From 10 point defects in crystals that contain germanium, a crystal is to be identified whose maximum gap near the Fermi level is 0.988 eV, within 0.060 eV. The maximum gap near the Fermi level is obtained one candidate at a time from PBEsol calculations in the unnamed plane-wave code. Earlier calculations provide the distance to the site's neighbours for every candidate, as shown below.

| candidate | crystal structure | defect | mean distance to neighbours (Å) |
|---|---|---|---|
| CdGeP2 | I-42d | S-doped, cell of 32 atoms | 2.52 |
| SiGeO4 | Cmmm | N-doped, cell of 24 atoms | 1.86 |
| In2Ge2O7 | C2/m | 16.7% Si | 1.64 |
| MgGeP2 | I-42d | Cu-doped, cell of 40 atoms | 2.30 |
| Ge3N4 | P6_3/m | 12.5% O | 1.91 |
| Si3Ge3N8 | C2 | Sb-doped, cell of 28 atoms | 2.06 |
| ZrGeO4 | P4/nbm | Bi-doped, cell of 24 atoms | 2.10 |
| Mg2GeO4 | spinel | Sn-doped, cell of 56 atoms | 1.96 |
| Ga4GeO8 | C2/m | S-doped, cell of 39 atoms | 2.29 |
| Ti2Pt2SiGe | P-4m2 | Co-doped, cell of 24 atoms | 2.42 |

The choice is guided by earlier results for point defects in crystals that contain germanium: where the distance to the site's neighbours is larger, the maximum gap near the Fermi level mostly takes a smaller value.

For Sn-doped Mg2GeO4, the first candidate, the calculation gives 3.000 eV. The value is too high. Taking S-doped CdGeP2 next, whose distance to the site's neighbours is 2.52 Å and thus larger, gives 0.572 eV. A straight line through the last two results puts the target at a distance to the site's neighbours of about 2.42 Å. Of the crystals left, Co-doped Ti2Pt2SiGe comes nearest, with 2.42 Å. It gives 0.850 eV. The last two results suggest, by a linear estimate, a distance to the site's neighbours of about 2.37 Å. Cu-doped MgGeP2 is closest among those left, at 2.30 Å. It yields 1.008 eV. As this agrees with the target value of 0.988 eV within the tolerance, this crystal is the one sought.